Which of 10 crystals of space group I-4m2 has a band gap of 2.80 eV, within 0.10 eV? Each candidate is calculated in turn. The calculations use LDA in GPAW. The structures used here come from an earlier relaxation with PBEsol.

For all candidates, the mean atomic mass is known in advance. The values follow.

```json
[
  {"candidate": "InCoAgAu", "mean atomic mass (u)": 120},
  {"candidate": "HfSi2SnO8", "mean atomic mass (u)": 40},
  {"candidate": "MgZn2S3", "mean atomic mass (u)": 42},
  {"candidate": "MgCd2SeS2", "mean atomic mass (u)": 65},
  {"candidate": "MgHg2S3", "mean atomic mass (u)": 87},
  {"candidate": "MgCd2S3", "mean atomic mass (u)": 58},
  {"candidate": "AlIn2Sb2N", "mean atomic mass (u)": 86},
  {"candidate": "Al2GaP3", "mean atomic mass (u)": 36},
  {"candidate": "ScTaSi2O8", "mean atomic mass (u)": 34},
  {"candidate": "GeBiSbSe4", "mean atomic mass (u)": 103}
]
```

Earlier results for crystals of space group I-4m2 show a trend. Those with a higher mean atomic mass mostly have a smaller band gap. This guides the choice. The rule applies only to crystals of space group I-4m2. First candidate: MgZn2S3. The calculation gives 2.28 eV. The value falls short. A lower mean atomic mass should help. ScTaSi2O8 has 34 u and gives 3.60 eV. Linear estimate: the target lies at a mean atomic mass of about 39 u. Among those left, HfSi2SnO8 is closest, with 40 u. It gives 2.82 eV. This is the crystal sought. The search is complete.